### On the strain along [001] under uniaxial stress required for a prescribed density of TiN (rock salt)

The aim is to identify the strain along [001] under uniaxial stress for which TiN (rock salt) exhibits a density of 5.492 g/cm³ within 0.007 g/cm³. The calculations employ r2SCAN+D3(BJ)-ATM as implemented in the unnamed code. In the present work, only the settings -2, -1, 0, +1 and +2 % were accessible to calculation.

The first run, at 0 %, gives 5.459 g/cm³. The value obtained so far is too low. Since stretching a crystal usually lowers its density, the next run used -2 %, which gave 5.532 g/cm³. A linear estimate from the last two runs gives about -0.9 %. The nearest setting that can be used is -1 %, yielding 5.495 g/cm³. This falls within the tolerance, and the search is accordingly concluded.